Which of these 10 crystals that contain oxygen has a shear modulus of 112 GPa, within 4 GPa? We calculate the shear modulus for one candidate at a time, using r2SCAN+SOC in the unnamed code.

Before we start, it helps to look at the volume per atom of each candidate. These values come from earlier calculations:

| candidate | structure | volume per atom (Å³) |
|---|---|---|
| GeO2 | P4_12_12 | 14.719 |
| TcO3 | ReO3 type | 13.002 |
| TiSiO4 | C2 | 17.499 |
| ReO3 | ReO3 type | 13.148 |
| SrBiBrO2 | Cmcm | 21.248 |
| SrBiIO2 | Cmcm | 23.335 |
| SiO2 | P4_12_12 | 14.340 |
| SrTaNO2 | Pmc2_1 | 13.224 |
| MoO3 | ReO3 type | 13.604 |
| SrTaNO2 | C2/m | 13.178 |

Earlier results tell us something useful about crystals that contain oxygen: when the volume per atom is larger, the shear modulus is mostly lower. This guides which candidate we pick.

The first candidate is SrTaNO2 (Pmc2_1), which gives 97 GPa. The value is below the target. We move to a smaller volume per atom and pick TcO3, with 13.002 Å³, which gives 126 GPa. That is too high, so next we try a crystal with a larger volume per atom: SrTaNO2 (C2/m), whose volume per atom is 13.178 Å³. It gives 111 GPa. That is the crystal we wanted. The search ends here.